# Selecting from crystals of space group P3m1 by their isotopically pure lattice thermal conductivities at 300 K

The search concerns 10 crystals of space group P3m1, and the goal is an isotopically pure lattice thermal conductivity at 300 K of 38.68 W/(m K), within 1.00 W/(m K). With r2SCAN in VASP, the candidates are calculated one at a time. For every candidate the mean atomic mass is known in advance. The values are given below.

| candidate | mean atomic mass (u) |
|---|---|
| AlGa2Sb2P | 73.5 |
| BaMg2AsP | 58.4 |
| Mg2TeSe | 63.8 |
| AlGa2As2P | 57.9 |
| MgCd2Te3 | 105.3 |
| MgHgTe2 | 120.0 |
| GaAlN2 | 31.2 |
| CaMg2AsP | 38.9 |
| Zn2BeTeSe2 | 70.9 |
| SrMg2AsP | 48.4 |

For crystals of space group P3m1, earlier results link a higher mean atomic mass to a lower isotopically pure lattice thermal conductivity at 300 K in most cases. The choice of the next candidate follows this rule.

Calculated first, Zn2BeTeSe2 has an isotopically pure lattice thermal conductivity at 300 K of 18.20 W/(m K). Being too low, the value points to a lower mean atomic mass. Accordingly, Mg2TeSe (63.8 u) is calculated next, giving 13.23 W/(m K). Contrary to the rule of thumb, Mg2TeSe lies further from the target than the previous candidate. The mean atomic mass alone does not decide the outcome, and the search goes on. With the last value too low, AlGa2As2P is taken next, as its mean atomic mass (57.9 u) is lower. The calculation yields 38.42 W/(m K). This crystal is the one sought, and the search ends after three runs.